Which of 10 films that contain tellurium has an ionisation energy of 5.6 eV, within 0.1 eV, is determined by calculating the ionisation energy for one candidate at a time with RPBE in GPAW. The geometries used here were obtained from an earlier relaxation with PBEsol.

Values of band gap from earlier calculations are available for all candidates. They are given below.

```
candidate,crystal structure,film,band gap (eV)
GaInTe5(100),I-4,15.9 Å,0.98
ZnTe(110),zinc blende,4.3 Å,2.56
Zn6TeSe3S2(100),C2,11.9 Å,1.85
Ga2Te3(11-20),R-3m,8.1 Å,0.83
Zn3Te2Se(11-20),P3m1,6.3 Å,1.81
MgTe3(100),P-42_1m,3.9 Å,1.02
ZnCdTe2(11-20),R3m,8.9 Å,1.80
Cd4HgTe5(100),I-4,15.4 Å,0.84
Zn4TeS3(11-20),P3m1,5.9 Å,2.36
ZnCd2Te3(110),Cmc2_1,8.8 Å,1.92
```

Earlier results for films that contain tellurium show that those with a larger band gap mostly have a higher ionisation energy. For films that contain tellurium, this is used to guide the choice. The first candidate is Cd4HgTe5(100), with a calculated ionisation energy of 4.9 eV. As the last value lies below the target, Zn4TeS3(11-20), with a larger band gap of 2.36 eV, follows. It yields 5.6 eV. This crystal is therefore the one sought, and the search ends after two runs.